Search for a specified band gap in crystals that contain tellurium

Using G0W0@PBE in ABINIT, we calculate the band gap of 8 crystals that contain tellurium one by one until a value of 2.690 eV, within 0.100 eV, is found. Prior to these calculations, the structures were relaxed with PBEsol.

For each candidate, the mean atomic mass is available in advance, as listed below.

```
candidate     structure  mean atomic mass (u)
MgPbTeSe           Pmm2                109.52
K2Te       antifluorite                 68.60
ZnTe        zinc blende                 96.49
Ba3Te2Se          P-6m2                124.36
HgTe             P3_121                164.09
ZnTeO4            F-43m                 42.83
MgCdTe2           P-4m2                 97.98
CaTe          rock salt                 83.84
```

The choice of candidates follows a trend from earlier results for crystals that contain tellurium: a higher mean atomic mass mostly comes with a smaller band gap.

As the first candidate, ZnTeO4 has a band gap of 3.899 eV. To lower the result, we select CaTe, with a higher mean atomic mass of 83.84 u. Its value is 2.748 eV. With a result matching 2.690 eV, this crystal is the one sought, identified after two runs.